We want the biaxial strain in the (0001) plane at which Zn2CdS3 (R3) has a volume per atom of 21.074 Å³, give or take 0.050 Å³. The runs below use Stillinger-Weber in LAMMPS. The settings available are -2, -1, 0, +1 and +2 %. No other values can be run.

A first calculation at -1 % comes out at 21.175 Å³.

At this point the result is too high. The physics helps here: stretching a crystal usually gives it more volume. So -2 % is the sensible next step, and it returns 20.911 Å³.

This is a case where the available settings are simply too coarse. The results for the neighbours -2 % and -1 % bracket 21.074 Å³, but neither is within tolerance. The nearest is -1 %, at 21.175 Å³. A straight-line interpolation between the two suggests about -1.4 %.